For SnO2 (rutile), I searched for the biaxial strain in the (001) plane that gives a minimum direct gap of 0.747 eV within 0.010 eV, using calculations with PBEsol in FLEUR. My calculations are limited to the settings -1.6, -0.8, 0, +0.8 and +1.6 %.

For a starting point I chose 0 %. This gave 0.880 eV. Since the result was too high and a single run did not show the direction, I ran a second calculation at +1.6 %, which gave 0.750 eV. The result is within the tolerance, which ended the search after two runs.